The biaxial strain in the (0001) plane at which the mean nearest-neighbour distance of Al2PN (R3m) reaches 2.0323 Å, within 0.0009 Å, was determined from PBE calculations performed with VASP. The search is limited to the values -1.5, -0.75, 0, +0.75 and +1.5 %, at which calculations can be performed.

The first calculation, performed at 0 %, yielded 2.0400 Å. The value obtained so far was too high. Since stretching a crystal usually moves its atoms apart, the search moved to -0.75 %, which gave 2.0352 Å.

From a straight line through the two most recent points, the target is expected at about -1.20 %. The run at -1.5 %, the nearest available setting, yielded 2.0307 Å. The search ends without a suitable setting. The target of 2.0323 Å lies between the results for the neighbouring settings -1.5 % and -0.75 %, but neither of them is within the tolerance. The closest result, 2.0307 Å, is obtained with -1.5 %. Linear interpolation between the two results places the target at approximately -1.23 %.

All runs described above are listed in the following table in the order in which they were performed.

```
strain (%)	mean nearest-neighbour distance (Å)
0	2.0400
-0.75	2.0352
-1.5	2.0307
```